The question is which of 11 crystals that contain silicon has a Debye temperature of 672 K, within 10 K. The Debye temperature is calculated one candidate at a time with MACE-MPA-0 in MACE. For every candidate, the mean atomic mass is known in advance. It is listed below.

| candidate | structure | mean atomic mass (u) |
|---|---|---|
| NbSiCN | P4/mmm | 36.75 |
| Sc4HfSi2GeO14 | Cm | 32.32 |
| Ti3Ni3SiGe2 | P-6 | 54.78 |
| SiO2 | I-42d | 20.03 |
| HfSi2Ge2Sn3O16 | Pmm2 | 41.33 |
| TiSi2SnO8 | Pm | 29.23 |
| HfSiS4 | I4_1/amd | 55.80 |
| Mg4TiSiO8 | F-43m | 21.51 |
| Sc2SiO5 | Cmc2_1 | 24.75 |
| Ta2VSiC2 | I4mm | 77.49 |
| Mn2GaCo4Si | R-3m | 55.43 |

Within crystals that contain silicon, the mean atomic masses and Debye temperatures from earlier results mostly move in opposite directions. A higher mean atomic mass thus points to a lower Debye temperature. This guides which candidate is tried next. We start with HfSi2Ge2Sn3O16. The calculation gives 631 K. This is too low. A crystal with a lower mean atomic mass is next: NbSiCN, with 36.75 u. It gives 563 K. Contrary to expectation, NbSiCN moved the result away from the target. The mean atomic mass is only a rough guide. Since the result falls short, the next pick has a lower mean atomic mass: Sc2SiO5 at 24.75 u, yielding 665 K. This crystal fulfils the target of 672 K. The search is complete.